The question now is which of 12 crystals that contain germanium has a net spin moment per atom of 0.5 μB, to within 0.1 μB. I calculate the net spin moment per atom with PBEsol in VASP 6.6.1, one candidate at a time.

Here is the mean nearest-neighbour distance of each candidate, as found in earlier calculations.

| candidate | mean nearest-neighbour distance (Å) |
|---|---|
| MnRu2Ge (Heusler) | 2.57 |
| Fe2GeN4 (spinel) | 1.88 |
| MnGeTeSe (R3m) | 2.75 |
| Co3Pt2Si3Ge2 (P3m1) | 2.35 |
| MnCoNiGe (F-43m) | 2.46 |
| CrGe2Se2S (Immm) | 2.61 |
| Mn6ZnGeC2 (P4/mmm) | 2.03 |
| FeNi2Ge (P4/mmm) | 2.50 |
| Na2NiGeO4 (P-3m1) | 2.03 |
| Mn3GaCo3Ge (P4mm) | 2.43 |
| EuIn2Ge2 (P4mm) | 2.84 |
| Al2Co9Ge (P-3m1) | 2.48 |

Earlier results tell me that, for crystals that contain germanium, the net spin moment per atom mostly follows the mean nearest-neighbour distance. This guides which candidate I try next.

My first choice is CrGe2Se2S, with a result of 0.7 μB. Too high, then. I move to MnCoNiGe, whose mean nearest-neighbour distance is smaller at 2.46 Å, and get 1.1 μB. The rule of thumb does not hold for MnCoNiGe, whose result moved away from the target. Evidently the mean nearest-neighbour distance is not everything. The search goes on. Since the value lies above the target, I choose a crystal with a smaller mean nearest-neighbour distance. This is Mn6ZnGeC2 (2.03 Å), which gives 0.8 μB. That is too high, so I turn to a crystal with a smaller mean nearest-neighbour distance: Fe2GeN4, at 1.88 Å. It gives 0.6 μB. This is near enough to 0.5 μB, and I take this crystal as the one sought.